The task: among 11 crystals of space group Pm that contain selenium, find one with a band gap of 0.613 eV, within 0.030 eV. Each candidate is calculated in turn with HSE06@PBE in GPAW 26.7.0. Structure relaxation was done separately, with rVV10.

The mean atomic mass of each candidate is already known:

| candidate | mean atomic mass (u) |
|---|---|
| Pt2SeSO2 | 88.86 |
| Sn4TeSeS2 | 93.19 |
| Ge3SnSe2S2 | 69.83 |
| Ge4Te2SeS | 82.09 |
| Pt2Sn2Se5S3 | 93.22 |
| Sn4TeSeSO | 91.18 |
| Ge4TeSe2S | 76.02 |
| Sn4Se3S | 92.98 |
| Pb4TeSeSO | 135.43 |
| SnPbSeS | 109.24 |
| Sn2Pb6Te3Se5 | 141.14 |

A rule from earlier results applies to crystals of space group Pm that contain selenium. Those with a higher mean atomic mass mostly have a smaller band gap. So the mean atomic mass guides the choice. The search begins with Pt2Sn2Se5S3. It gives 0.862 eV. Too high. We move to a higher mean atomic mass and pick Pb4TeSeSO (135.43 u). The result is 1.298 eV. The result for Pb4TeSeSO moved away from the target. The rule of thumb failed here. Mean atomic mass is not all that counts. The search goes on. Since the value is too high, the search moves to a higher mean atomic mass. For Sn2Pb6Te3Se5, with 141.14 u, 0.607 eV is obtained. That is close enough to 0.613 eV. The search ends after three runs.